We search for the strain along [001] under uniaxial stress that brings the uniaxial stress of Zn5Te3Se2 (I-4m2) to −0.559 GPa, allowing 0.100 GPa, using PBE in VASP. We can run the calculation at -3, -1.5, +1.5 and +3 %, but not at any other setting.

A first run at +1.5 % yields 0.629 GPa.

The current result is too high, and more stretching needs more tensile stress. The search accordingly continues with −3 % and obtains −1.190 GPa.

A straight line through the last two runs reaches the target at about −1.4 %. The nearest available setting is −1.5 %, which gives −0.619 GPa.

That meets the target of −0.559 GPa within the tolerance. The search ends after three runs.

Below, the runs described above are listed in the sequence in which they were made.

```
strain (%)	uniaxial stress (GPa)
1.5	0.629
-3	-1.190
-1.5	-0.619
```